Determination of the biaxial strain in the (0001) plane at which MgS (wurtzite) attains a specified minimum direct gap

For MgS (wurtzite), the biaxial strain in the (0001) plane is to be found at which the minimum direct gap equals 6.440 eV within 0.020 eV. Runs are made with GLLB-SC in GPAW. Structural relaxation was carried out in advance with PBEsol. Only the settings -1.6, -0.8, 0, +0.8 and +1.6 % can be used for runs.

Starting at 0 %, the calculation yields 6.304 eV. As the result is too low and a single run does not indicate the direction, a second calculation is performed at -0.8 %, yielding 6.447 eV. Agreement with the target within the tolerance is reached, and the search is closed, two runs having been made. Interpolating between the runs, a value of exactly 6.440 eV is expected at about -0.761 %.